Target: a mean nearest-neighbour distance of 1.66 Å, within 0.04 Å, among 9 crystals of space group Imm2. Candidates are calculated one at a time with PBEsol in VASP.

The mean atomic mass of each candidate is already known:

```
candidate     mean atomic mass (u)
Mg2GeH2O5                    20.33
Cd2HgTe2S                   118.78
Zn5SeS4                      53.41
Hf2Pb4Sb2O13                 77.97
Cd2PbTe2Se                  127.70
ScAlGaN3                     30.61
Hf2SeS                      117.00
TiSiO4                       23.32
LaTiAl2O6                    33.67
```

Among crystals of space group Imm2, a higher mean atomic mass mostly goes with a larger mean nearest-neighbour distance, according to earlier results. The search uses this.

First candidate: Mg2GeH2O5. Its mean nearest-neighbour distance is 1.52 Å.

The value is too low. LaTiAl2O6, with a higher mean atomic mass of 33.67 u, comes next and gives 1.94 Å.

A straight line through the last two results puts the target at a mean atomic mass of about 24.78 u. Nearest among those left: TiSiO4 (23.32 u), giving 1.67 Å.

This crystal matches the target of 1.66 Å. The search ends after three runs.